Films with (001) faces with a target surface energy: a computational search

We search 13 films with (001) faces for a surface energy of 1.7 J/m², allowing a tolerance of 0.1 J/m². Each candidate is treated individually with GPAW at the PBE level.

Earlier calculations provide the mean nearest-neighbour distance for every candidate, as summarised in the following table.

```
candidate     crystal structure    film  mean nearest-neighbour distance (Å)
Mg2ZnO3(001)               Immm   9.1 Å                                2.049
Pd(001)                     fcc   7.9 Å                                2.765
SrCaGe(001)                Pnma   9.2 Å                                3.063
PbTe(001)             rock salt   6.6 Å                                3.026
ReTe2(001)                 Pa-3   6.5 Å                                2.702
ZrGeO4(001)              I4_1/a   8.0 Å                                1.858
MgZn(001)                  C2/m  18.4 Å                                2.782
SnO2(001)                rutile   8.1 Å                                2.022
BaI2(001)                  Pnma  21.7 Å                                3.508
Mo(001)                     bcc   6.3 Å                                2.611
ZrTa2C3(001)               Immm   9.6 Å                                2.212
PdSi(001)                 P2_13   7.3 Å                                2.480
AlNi(001)                  Pmmn  15.3 Å                                2.455
```

Within films with (001) faces, a larger mean nearest-neighbour distance has mostly been found together with a lower surface energy in previous results, and this observation informs which candidate is examined next.

The first candidate is PbTe(001), with a calculated surface energy of 0.1 J/m². This result is too low, so a crystal with a smaller mean nearest-neighbour distance is chosen next: AlNi(001), with a mean nearest-neighbour distance of 2.455 Å. It gives 1.2 J/m². The linear estimate based on the preceding two results gives a mean nearest-neighbour distance of roughly 2.195 Å. We therefore calculate ZrTa2C3(001) (2.212 Å), the closest remaining candidate, and obtain 3.7 J/m². The search ends without a crystal meeting the target of 1.7 J/m². Given the computed values and the selection rule, a suitable crystal should have a mean nearest-neighbour distance in the range 2.212 Å to 2.455 Å, yet no untried candidate lies in that range. The nearest value, 1.2 J/m², was obtained for AlNi(001).